I looked for a crystal among 15 crystals that contain chlorine with a density of 3.58 g/cm³ within 0.10 g/cm³, calculating one candidate at a time with r2SCAN+rVV10 in the unnamed plane-wave code. The candidates and their known mean atomic masses are as follows.

```
candidate,structure,mean atomic mass (u)
Li2ReCl6,R-3,45.87
CaMgCl4,C2/m,34.36
HfTiCl8,P2,51.00
Y2Bi2AsCl,P3m1,117.69
H2SeC6S2Cl2,P-1,22.16
Rb3Mo2Cl9,P6_3/mmc,54.81
TeH5C9ClO,P-1,17.19
C4S3Cl4,P-1,26.00
CsCaCl3,cubic perovskite,55.87
CaCl2,CdI2 type,36.99
Li6MnCl8,Fm-3m,25.35
Cs2Pb2I3Cl3,P-4m2,116.73
CrCl3,R-3,39.59
K2PtCl4,P4/mmm,59.30
SnPbCl4,P4/nmm,77.95
```

The choice of candidates rests on earlier results for crystals that contain chlorine: those with a higher mean atomic mass mostly have a higher density. First candidate: H2SeC6S2Cl2, giving 2.36 g/cm³. Since the value is too low, the next choice is HfTiCl8, whose mean atomic mass is higher at 51.00 u. The result is 3.29 g/cm³. The last two results give a linear estimate of about 59.99 u for the mean atomic mass. Among the remaining candidates, K2PtCl4 is nearest at 59.30 u. It gives 3.52 g/cm³. This crystal is the one being sought, so the search ends after three runs.